Setting the biaxial strain in the (0001) plane for a target strain normal to the plane in CuScO2 (P6_3/mmc)

The task is to find the biaxial strain in the (0001) plane at which CuScO2 (P6_3/mmc) has a strain normal to the plane of 0.658 %, within 0.090 %. Calculations with PBE, run in VASP 6.6.1, provide the answer. The available runs cover -1.6, -0.8, +0.8 and +1.6 % and nothing in between.

The search opens at −1.6 %, where the result is 0.860 %. It is known that a crystal that is stretched in a plane usually gets thinner across it. With the current value too high, the search moves to +0.8 % and obtains −0.428 %. Since the target falls between the values at −1.6 % and +0.8 %, we try −0.8 %, which sits between them, and get 0.429 %. The result for −1.6 % and the result for −0.8 % lie on either side of 0.658 %, and these two settings are neighbours, so nothing in between is available. Neither value is within the tolerance. The closest is 0.860 %, obtained with −1.6 %, and a straight line between the two results reaches the target at about −1.23 %.

Here are all the runs from this search, in the order they were carried out.

| strain (%) | normal strain (%) |
|---|---|
| −1.6 | 0.860 |
| 0.8 | −0.428 |
| −0.8 | 0.429 |